## Target volume per atom of AlAgTe2 (I-42d) by varying the biaxial strain in the (001) plane

Using VASP 6.6.1 and PBE, we sought the biaxial strain in the (001) plane at which the volume per atom of AlAgTe2 (I-42d) comes to 31.44 Å³, with a tolerance of 0.02 Å³. Runs are available only at 0, +0.75, +1.5 and +2.25 %.

A first calculation at +2.25 % yields 31.88 Å³. With the value too high and given that stretching a crystal usually gives it more volume, the search continues at +1.5 %: 31.74 Å³.

A linear estimate from the last two runs puts the target at about −0.11 %, so we run the closest setting, 0 %, and get 31.43 Å³. The result is within tolerance, which ends the search after three runs.